Target: a uniaxial stress of 2.670 GPa for Ga2BP3 (Cmc2_1), with a tolerance of 0.300 GPa. We vary the strain along [010] under uniaxial stress and calculate each case with PBEsol in the unnamed code. Only -1.5, -0.75, +0.75 and +1.5 % are possible settings for a run here.

The first calculation is at -0.75 %, and it gives -1.473 GPa. The value so far is too low. Since more stretching needs more tensile stress, the next setting to try is +1.5 %, and it gives 2.874 GPa. That is inside the tolerance. No further runs are needed.